Selecting from crystals that contain gallium by volume per atom

Problem: which of 13 crystals that contain gallium has a volume per atom of 10.84 Å³, within 0.60 Å³? We calculate the volume per atom one candidate at a time, with PBEsol in the unnamed code. The table below gives the known mean atomic mass of every candidate.

```
candidate,mean atomic mass (u)
CaGaPt (Pnma),102
GaAlN2 (Cm),31
ScAl2GaO6 (P-3m1),26
Ga3In5Ni4 (P-43m),85
TaGaCd2As4 (Pmm2),97
GaInCu2Se4 (I-4),78
AlGaAsP (P3m1),51
Ga3InP4 (Pm-3m),56
Al4GaAsP4 (R3m),38
GaP (rock salt),50
LuGa2InO6 (R3),53
GaIn5AsP5 (Pmm2),73
ScGa2BN4 (Cm),31
```

Earlier results for crystals that contain gallium show a trend. Those with a higher mean atomic mass mostly have a larger volume per atom. We use this to guide the choice.

A first calculation for TaGaCd2As4 yields a volume per atom of 25.53 Å³. This is too high. So we choose a crystal with a lower mean atomic mass: GaAlN2, with 31 u. It gives 10.92 Å³. The tolerance is met. We have found the crystal after two runs.